## Finding the share of S replaced by Te that gives TaWS4 (single layer) a chosen lattice parameter b

Using VASP with PBEsol, we search for the share of S replaced by Te at which TaWS4 (single layer) reaches a lattice parameter b of 6.07 Å, within 0.02 Å. Calculations are available only at the following settings: 0, 25, 50, 75 and 100 %.

Our starting point is 0 %, which gives 5.61 Å. Since the first run already sat at one end of the range of settings and its value was too low, the remaining candidates all lie on one side of it. Of these, 50 % comes next, and it gives 5.83 Å. The direction was right, but the step was too small. A run further on, at 75 %, gives 6.03 Å. We are closer now, though not yet there, so we go on in the same direction to 100 %. This gives 6.14 Å. The search ends without a matching setting. Between 75 % and 100 %, which lie next to each other, the result passes through 6.07 Å, but neither of them comes within the tolerance. Of the two, 75 % is closer, with 6.03 Å. Interpolating linearly, the target would be reached at about 84 %.

The table below lists all of these runs in the order in which they were made.

| share replaced (%) | b (Å) |
|---|---|
| 0 | 5.61 |
| 50 | 5.83 |
| 75 | 6.03 |
| 100 | 6.14 |